Tuning the lattice parameter a of WSe2 (P6_3/mmc) by share of Se replaced by Te

At which share of Se replaced by Te does the lattice parameter a of WSe2 (P6_3/mmc) come to 3.54 Å, within 0.01 Å? Calculations with rVV10 in VASP answer this. Runs are available only at the following settings: 0, 12.5, 62.5, 75 and 100 %.

A first run at 100 % yields 3.61 Å. A first run at the edge of the range gave too high a value. There is nothing further out to try, so the search moves inward to 62.5 %, which yields 3.51 Å. A linear estimate from the last two runs points to about 74 %. The run is made at 75 %, the nearest available setting, and yields 3.54 Å. That is within the tolerance of the target, so the search ends after three runs in total.